# Identifying a crystal of suitable minimum direct gap among crystals that contain arsenic

The search covers 13 crystals that contain arsenic and seeks a minimum direct gap of 0.67 eV, within 0.05 eV. The minimum direct gap of each candidate is calculated separately with r2SCAN+rVV10 in the unnamed plane-wave code. Earlier calculations give the mean nearest-neighbour distance of each candidate, listed in the following table.

| candidate | mean nearest-neighbour distance (Å) |
|---|---|
| TiAsCl (P3m1) | 2.504 |
| Al2B2AsN3 (Pmm2) | 1.685 |
| Al3SbAsP (Imm2) | 2.464 |
| As4Te3S3 (R3m) | 2.699 |
| ScPbAsI2 (P-6m2) | 2.976 |
| GaAsP2S6 (R3) | 2.184 |
| SnPbAs2 (R3m) | 2.646 |
| In3As2P (Imm2) | 2.579 |
| ZnSnAsP (Cc) | 2.426 |
| SbAs3Te3Se3 (Pm) | 2.654 |
| RuAs2 (Pnnm) | 2.450 |
| Al3GaInAs5 (R3m) | 2.463 |
| AlGa2SbAs2 (Pm) | 2.477 |

Within crystals that contain arsenic, earlier results link a larger mean nearest-neighbour distance to a smaller value of minimum direct gap in most cases. The candidates are chosen accordingly.

First, TiAsCl is calculated, giving a minimum direct gap of 1.18 eV. The result lies above the target. The search therefore moves to As4Te3S3, whose mean nearest-neighbour distance is larger at 2.699 Å, and obtains 0.35 eV. A linear estimate from the last two results puts the target near a mean nearest-neighbour distance of 2.624 Å. The nearest remaining candidate is SnPbAs2 (2.646 Å), which yields 0.68 eV. This crystal fulfils the condition, which concludes the search.